Candidates from crystals of space group P-31m for a required band gap

Aim: among 10 crystals of space group P-31m, find one with a band gap of 4.7 eV (tolerance 0.1 eV). Each candidate is calculated in turn with r2SCAN, using VASP 6.6.1.

The candidates and their formation energies, known from earlier runs:

```
candidate    formation energy (eV/atom)
SrSb2O6                           -2.15
Zr10AlIn6Sn                       -0.42
Nb6C5S                            -0.57
CaSb2O6                           -2.14
BaSb2O6                           -2.15
PbSb2O6                           -1.63
AuPd2Te6                          -0.25
LiAlPb2O6                         -1.57
CaTa2O6                           -3.27
Zn2Al7                             0.02
```

Guide for the search: among crystals of space group P-31m, the formation energy and the band gap have mostly moved in opposite directions in earlier results, a higher formation energy going with a smaller band gap.

Began with BaSb2O6 and got 3.7 eV. That is below the target. Moved to a lower formation energy with CaTa2O6, at -3.27 eV/atom. Result: 4.7 eV. Match found: this is the crystal that was looked for. Search closed.